### Selecting from crystals of three elements by maximum zone-centre phonon frequency without LO shift

Which of 14 crystals of three elements has a maximum zone-centre phonon frequency without LO shift of 285.38 cm⁻¹, within 20.00 cm⁻¹? The search answers this by calculating one candidate at a time with PET-OMat-S+D3(BJ) in UPET.

The table shows the volume per atom for each candidate. These values were obtained in earlier calculations.

```
candidate  structure  volume per atom (Å³)
Sc2Si2O7        C2/m                  11.6
ZnPbP2         I-42d                  23.6
Mg3Se2S        P-6m2                  19.3
AlGaBi2        P-4m2                  32.3
Y2Sc3N5       I4/mmm                  12.6
Sb2Te2S          R3m                  29.0
WTeS             R3m                  20.6
Mo2TeS3           Cm                  19.2
WMoTe4          C2/m                  24.3
Sn3SeS5           Cm                  23.4
NaInSe2         R-3m                  23.6
Y2InN3         P-3m1                  13.8
Al5As2P3         R3m                  21.2
Ga2AsP           R3m                  21.5
```

Within crystals of three elements, the maximum zone-centre phonon frequency without LO shift is mostly lower where the volume per atom is larger. This rule from earlier results directs the search.

Candidate 1 is Sc2Si2O7, with a maximum zone-centre phonon frequency without LO shift of 1139.18 cm⁻¹. The target is lower than this. A larger volume per atom is needed. AlGaBi2, with 32.3 Å³, yields 295.86 cm⁻¹. The result matches the target of 285.38 cm⁻¹ within the tolerance. The search ends with this crystal.